Worked example: which share of Ti replaced by Zr yields the wanted bulk modulus for TiNiGe (half-Heusler)

Our target is a bulk modulus of 160.12 GPa for TiNiGe (half-Heusler), with a tolerance of 0.60 GPa. The quantity to vary is the share of Ti replaced by Zr. Calculations are done with HSE06 in the unnamed plane-wave code. The allowed settings are 0, 25, 50, 75 and 100 %, and no others.

A first calculation at 0 % yields 164.33 GPa. The first setting lies at the end of the range. Its value is too high. So the search continues on the one side that is left, with 50 %. This gives 156.67 GPa. We draw a straight line through the last two results. It meets the target near 27 %. We run at 25 %, the closest setting, and get 160.01 GPa. The value matches the target within the tolerance. The search is complete after three runs.